### Which biaxial strain in the (100) plane brings CaCdF4 (P4/mmm) to the set in-plane stress

Target: an in-plane stress of −1.158 GPa for CaCdF4 (P4/mmm), within 0.200 GPa, to be reached by adjusting the biaxial strain in the (100) plane. Runs use PBE in GPAW 26.7.0. Runs are possible only at -1.6, -0.8, +0.8 and +1.6 %.

Run one is at +0.8 % and gives 0.972 GPa. More stretching needs more tensile stress. With the current value too high, that points to −0.8 %, which gives −1.025 GPa. The search ends with this run, as the result lies within the tolerance.